Among 11 films that contain oxygen, the aim is to find one with an electron affinity of 3.9 eV, within 0.1 eV, calculating one candidate at a time with PBE in VASP. Values of the band gap, known from earlier calculations, are collected below for all candidates.

```
candidate,crystal structure,film,band gap (eV)
LaTi2TaO8(100),I-4m2,3.5 Å,2.808
CsClO3(100),Pmn2_1,13.1 Å,5.221
ZnSiO3(100),C2/m,10.0 Å,1.513
Mg5ZnO6(100),C2/m,9.0 Å,1.557
SiO2(10-10),R32,4.6 Å,3.679
CaTiTeO2(11-20),P3m1,3.7 Å,1.619
Sc2Si2O7(110),C2/m,5.1 Å,3.602
MgSiO3(11-20),R-3,9.6 Å,3.501
AlGaO3(100),C2/m,20.9 Å,2.712
ZnGeO3(11-20),R3c,7.6 Å,1.506
MgTiO3(11-20),R-3,5.1 Å,3.141
```

Within films that contain oxygen, earlier results show that the electron affinity is mostly smaller where the band gap is larger. This tendency guides the selection.

A first calculation for ZnSiO3(100) yields 5.0 eV.

To bring the value down, the next candidate is AlGaO3(100), whose band gap is larger at 2.712 eV. The result is 4.2 eV.

A straight line through the last two results puts the target at a band gap of about 3.162 eV. Of the candidates left, MgTiO3(11-20) comes nearest at 3.141 eV, and it gives 3.6 eV.

Drawing a straight line through the last two results places the target near a band gap of 2.927 eV. The closest remaining candidate is LaTi2TaO8(100), with 2.808 eV, which yields 4.1 eV.

Taken together, the four runs narrow the expected band gap of the wanted crystal to the range between 2.808 eV and 3.141 eV, with 3.9 eV as the aim. None of the candidates not yet tried lies in that range, so the search stops here. The closest value obtained was 4.1 eV, for LaTi2TaO8(100).